Which of 11 crystals of three elements has a band gap of 4.27 eV, within 0.10 eV? The band gap is calculated for one candidate at a time with HSE06 in VASP 6.6.1. The table below lists the mean nearest-neighbour distance of each candidate, as known from earlier calculations.

```
candidate  structure  mean nearest-neighbour distance (Å)
Sc3GaN4        P-43m                               2.0393
ZnPb4Te5        C2/m                               3.0002
AlAgSe2        P-4m2                               2.4755
GaHO2           R-3m                               1.9756
LiTaO2      P6_3/mmc                               2.1138
AlCuS2      P6_3/mmc                               2.2158
BaLi2O2     I4_1/amd                               1.9708
In2BP3          Imm2                               2.1801
Cd5HgSe6        P31m                               2.6620
HfTiO4         I-4m2                               1.9744
SnSiO4         F-43m                               1.6556
```

Among crystals of three elements, a larger mean nearest-neighbour distance has in earlier results mostly gone together with a smaller band gap. The search draws on this tendency.

We begin with AlCuS2, which gives 2.50 eV.

The value lies below the target. A smaller mean nearest-neighbour distance is called for, and SnSiO4, at 1.6556 Å, gives 5.00 eV.

By a linear estimate from the last two results, the target corresponds to a mean nearest-neighbour distance near 1.8192 Å. The closest remaining candidate is BaLi2O2 (1.9708 Å), which yields 4.26 eV.

This lies within the tolerance. This crystal is the one that was sought.